# Finding the share of Ta replaced by Zr at which TaSi3C4 (P3m1) reaches the wanted volume per atom

Goal: the share of Ta replaced by Zr at which the volume per atom of TaSi3C4 (P3m1) reaches 11.72 Å³, within 0.05 Å³. Calculations with SevenNet-l3i5 in SevenNet answer this. At present, runs can be done only at 0, 33.3, 66.7 and 100 %.

The first result, at 0 %, is 11.35 Å³. Result of the first run: too low, at the end of the range of settings. The search therefore continues on the one remaining side, with 33.3 %, which gives 11.58 Å³.

The last two runs, joined by a straight line, point to about 54 %. The nearest setting available is 66.7 %, which gives 11.81 Å³. The target of 11.72 Å³ lies between the results for 33.3 % and 66.7 %, which are neighbouring settings, but neither result is within tolerance. The closest is 66.7 %, with 11.81 Å³. A straight line between the two results reaches the target at about 54 %.

Runs to date, in order of execution:

```
share replaced (%)  volume per atom (Å³)
0                                  11.35
33.3                               11.58
66.7                               11.81
```